The task is to find the pressure that brings the lattice parameter c of Hf (hcp) to 4.957 Å, within 0.003 Å. Each run is a calculation with PBEsol in VASP. The choice of setting is limited. A run can be made at 0, 1.5, 3 and 4.5 GPa only.

The search starts at 0 GPa, which gives 4.993 Å.

The current value is too high. We recall that pressure usually shortens the lattice parameters. This points to 3 GPa as the next setting, and the calculation gives 4.958 Å. That value falls within the tolerance, and the search stops here.